**Progress report: searching crystals of space group R3 for a given density**

My aim is a crystal among 14 crystals of space group R3 with a density of 5.81 g/cm³, give or take 0.20 g/cm³. I run PBEsol calculations in VASP 6.6.1 for one candidate after another.

The following table lists the known mean atomic mass for each candidate.

```
candidate   mean atomic mass (u)
Al2GaInS6                     43
MnCo3Si3Pb                    65
Ge7C5                         47
Sn3TeSe3S2                    87
KNaTaNbO6                     43
Al4Co3Ni                      43
Mg5CdO6                       27
LaRuBi2O6                     75
Zn3Al2S6                      40
Y2ScGaO6                      39
BaZrFe2O6                     44
ZnSiBi2O6                     61
ScGaO3                        33
Li2TaSbO6                     41
```

Earlier results for crystals of space group R3 show that those with a higher mean atomic mass mostly have a higher density, and I used this to guide my choice. The first calculation, for ScGaO3, gives 4.89 g/cm³. The value is too low. So the next pick is Al2GaInS6, whose mean atomic mass is higher, at 43 u. It gives 3.89 g/cm³. For Al2GaInS6 the value moved the wrong way, contrary to what the rule of thumb suggests. So the mean atomic mass does not decide everything, and I carry on. Since the result is too low, I moved to ZnSiBi2O6, whose mean atomic mass is higher at 61 u. The result is 8.83 g/cm³. A straight line through the last two results puts the target at a mean atomic mass of about 50 u. Of the remaining candidates, Ge7C5 comes nearest (47 u), and it gives 5.79 g/cm³. With this result, I have found the crystal I was looking for, after four runs.